## Selecting among crystals of three elements by mean nearest-neighbour distance

We screened 15 crystals of three elements for a mean nearest-neighbour distance of 2.02 Å, within 0.03 Å, by calculating one candidate at a time with vdW-DF-C09 in SIESTA. For all candidates, the mean atomic mass was available beforehand and is listed below.

| candidate | mean atomic mass (u) |
|---|---|
| ZrTiC2 (Pmmn) | 41 |
| In2PN (R3m) | 69 |
| CdCoO2 (Pmmm) | 51 |
| MgCdAg2 (Heusler) | 88 |
| ZrPtSe4 (P2/m) | 100 |
| In2Cu3Ag (Amm2) | 88 |
| HfSeS (P-3m1) | 97 |
| CdSn3O4 (C2/m) | 67 |
| ZrHfC2 (P4/mmm) | 73 |
| LiBiS2 (P4/mmm) | 70 |
| Zn2CdO3 (P3m1) | 49 |
| Si2GeSn (P-4m2) | 62 |
| NaBrF6 (R-3) | 27 |
| SrZrO3 (I4/mcm) | 45 |
| Zn3Te2Se (C222) | 88 |

Earlier results for crystals of three elements showed that those with a higher mean atomic mass mostly had a larger mean nearest-neighbour distance. This trend guided the choice of candidates. The calculation for CdCoO2, the first candidate, yielded 2.24 Å. The result exceeded the target, so a candidate with a lower mean atomic mass was calculated next. For ZrTiC2, with 41 u, the result was 2.21 Å. As the result was too high, NaBrF6 followed, with a lower mean atomic mass of 27 u. It gave 2.02 Å. The search among crystals ended here, as this candidate matched the target within the tolerance.